## Searching crystals that contain aluminium for a target density

Task: among 11 crystals that contain aluminium, find one with a density of 4.3 g/cm³, within 0.1 g/cm³. I compute one candidate at a time, using PBE in VASP. Known mean atomic mass for all candidates:

| candidate | structure | mean atomic mass (u) |
|---|---|---|
| Al3C | P6/mmm | 23.24 |
| Al3N4 | R-3m | 19.57 |
| GaAlN2 | Cc | 31.18 |
| Al4B3P | Cmmm | 21.42 |
| AlO2 | Pnma | 19.66 |
| Al5InSb6 | C2 | 81.69 |
| Al3BAs4 | P3m1 | 48.93 |
| AlO2 | Cmmm | 19.66 |
| ScAl | rock salt | 35.97 |
| AlO2 | F-43m | 19.66 |
| AlGa2Sb3 | P-6m2 | 88.62 |

Previous results for crystals that contain aluminium link mean atomic mass and density. Those with a higher mean atomic mass mostly have a higher density, and I choose on that basis.

1. I start with AlGa2Sb3. Its density comes out at 6.1 g/cm³.
2. Too high. Moving to a lower mean atomic mass, the next choice is ScAl (35.97 u), which yields 2.6 g/cm³.
3. Below target. The next choice is Al5InSb6, with a higher mean atomic mass of 81.69 u, giving 4.3 g/cm³.

That matches 4.3 g/cm³, so the search ends here.